The question is at which biaxial strain in the (100) plane the minimum direct gap of ScGaIn2N4 (I-4) reaches 1.441 eV, within 0.006 eV. I answer it with PBEsol calculations in Quantum ESPRESSO. My calculations are restricted to the settings 0, +0.8, +1.6 and +2.4 %, so I cannot evaluate any value in between.

My first calculation is at 0 %, with a result of 1.565 eV. +1.6 % is my second choice: the first run sat at one end of the available settings and returned a value that was too high, so the remaining options all lie on one side. The run with +1.6 % gives 1.501 eV. A straight line through the last two runs reaches the target at about +3.10 %. The nearest available setting is +2.4 %, which gives 1.445 eV. That meets the target of 1.441 eV within the tolerance, and the search ends after three runs.